We have 13 crystals that contain lanthanum and want one whose band gap is 3.66 eV, plus or minus 0.10 eV. One candidate at a time, we calculate it with LDA in GPAW. Each candidate's mean nearest-neighbour distance is already known from earlier calculations, and the table shows them.

| candidate | structure | mean nearest-neighbour distance (Å) |
|---|---|---|
| LaY | WC type | 3.5200 |
| RbLaS2 | R-3m | 2.9724 |
| LaTe | rock salt | 3.1701 |
| LaTl3 | Cu3Au type | 3.3442 |
| KLaO2 | R-3m | 2.5168 |
| La2ZnAg4Pb | R-3m | 2.8929 |
| KLaTe2 | R-3m | 3.2396 |
| RbLaF4 | R-3m | 2.3984 |
| LaScO3 | P3m1 | 2.1591 |
| La3Y3Nb2O14 | C2 | 2.0830 |
| RbLaSe2 | R-3m | 3.0814 |
| RbLaO2 | R-3m | 2.5525 |
| LaYGa2O6 | I-42m | 2.0385 |

We can lean on what is known for crystals that contain lanthanum. There, those with a larger mean nearest-neighbour distance have mostly shown a smaller band gap, and this guides the choice.

Let's begin with RbLaS2. Its band gap is 2.38 eV.

Since that's too low, we look for a smaller mean nearest-neighbour distance. For RbLaO2 the mean nearest-neighbour distance is 2.5525 Å, and the result is 3.20 eV.

A linear estimate from the last two results points to a mean nearest-neighbour distance of roughly 2.3169 Å. So we take RbLaF4, whose mean nearest-neighbour distance is 2.3984 Å, and get 6.57 eV.

If we draw a straight line through the last two points, the target sits at a mean nearest-neighbour distance near 2.5315 Å. The closest remaining candidate is KLaO2, at 2.5168 Å, which gives 3.60 eV.

That is within the tolerance, so this crystal is the one we were looking for, found after four runs.